## Search among crystals that contain potassium for a target minimum direct gap

The aim was to find, among 14 crystals that contain potassium, one whose minimum direct gap is 1.80 eV to within 0.20 eV. I used TPSS in VASP 6.6.1 and calculated one candidate at a time. I had relaxed the crystal structures with PBEsol before these calculations. The known mean atomic mass of the candidates is as follows.

```
candidate,structure,mean atomic mass (u)
K3Mo2ClO7,P6_3/mmc,35.1
KNaMg2As2,P4mm,43.4
KBrO3,P2_1/m,33.4
K2PdCl4,P4/mmm,46.6
KLiBi2O6,R32,56.0
K2VAgS4,Fddd,45.7
K2PdF4,P4/mmm,37.2
KNbO3,P4mm,36.0
KYCdN2,P-4m2,53.7
KCu3O2,R-3m,43.6
KZnAs,P6_3mc,59.8
KMgAs,P6_3mc,46.1
K2TaNbO6,R3m,44.8
K2BaMgP2O8,P-3m1,30.7
```

I relied on a trend seen in earlier results for crystals that contain potassium: where the mean atomic mass is higher, the minimum direct gap mostly falls.

The first candidate is K2TaNbO6, and its minimum direct gap comes out as 2.10 eV. Since the result is too high, the next candidate has a higher mean atomic mass. I chose K2PdCl4 (46.6 u), which gives 1.78 eV. This crystal meets the target of 1.80 eV, and I ended the search here.